The biaxial strain in the (0001) plane at which the band gap of Mo2TeSeS2 (P3m1) reaches 1.14 eV within 0.01 eV is sought. It is determined by G0W0@PBE calculations with ABINIT. All structures had been relaxed with r2SCAN+D3(BJ) before the values were calculated. Results can be obtained at -3, -2, -1 and 0 % and at no intermediate or additional settings.

The calculation at 0 % yields 0.95 eV. The opening run at the outermost setting gave too low a value. The search was accordingly continued on the only side left, with -2 %, for which 1.10 eV was obtained. The linear estimate based on the last two runs is -2.5 %. Taking the nearest available setting, -3 %, yields 1.14 eV. This is within the tolerance, and the search ends.

The table below gives every run described above, in the sequence in which the runs were carried out.

| strain (%) | band gap (eV) |
|---|---|
| 0 | 0.95 |
| -2 | 1.10 |
| -3 | 1.14 |